### Locating a chosen band gap within films that contain aluminium

Among 13 films that contain aluminium, I searched for one whose band gap equals 0.99 eV to within 0.08 eV, using PBEsol calculations in VASP, one candidate at a time.

For reference, the candidates and their mean nearest-neighbour distance, known from earlier calculations, are:

```
candidate           crystal structure                     film  mean nearest-neighbour distance (Å)
AlGa3Sb4(010)                      Cm                   10.8 Å                                2.640
Al2Ni2Pt(0001)                      –  10 Å, Pt at the surface                                2.359
AlGaInN3(001)                    P2_1                    9.8 Å                                1.902
Al2NiCu(100)                     Imm2                    4.1 Å                                2.421
AlGaO3(11-20)                     R3m                    9.2 Å                                1.844
AlGaAsP(11-20)                   P3m1                    3.9 Å                                2.335
Al2CoCu3(11-20)                  R-3m                    3.9 Å                                2.403
Sr5Al12In8(100)                     –  11 Å, In at the surface                                2.820
AlInAsP(100)                   Pmn2_1                   10.2 Å                                2.417
Al3SbPN(010)                       Cm                    7.3 Å                                2.073
Al2GaN3(11-20)                   P3m1                    7.8 Å                                1.852
Mg2Al3Cu2Ge(001)                    –  14 Å, Ge at the surface                                2.508
Al3Ga3Sb2As3P(010)                 Cm                    6.1 Å                                2.456
```

I picked the next candidate using a trend seen in earlier results for films that contain aluminium, where those with a larger mean nearest-neighbour distance mostly have a smaller band gap.

The band gap of AlGaAsP(11-20), the first candidate, is 1.90 eV. Because this is too high, I picked Mg2Al3Cu2Ge(001) next, with a larger mean nearest-neighbour distance (2.508 Å). The calculation yields 0.00 eV. From a linear estimate based on the last two results, the target corresponds to a mean nearest-neighbour distance near 2.418 Å. The closest remaining candidate is AlInAsP(100), with 2.417 Å. Its result is 0.99 eV. With this result, the crystal meets the target value 0.99 eV, and no further candidates were needed.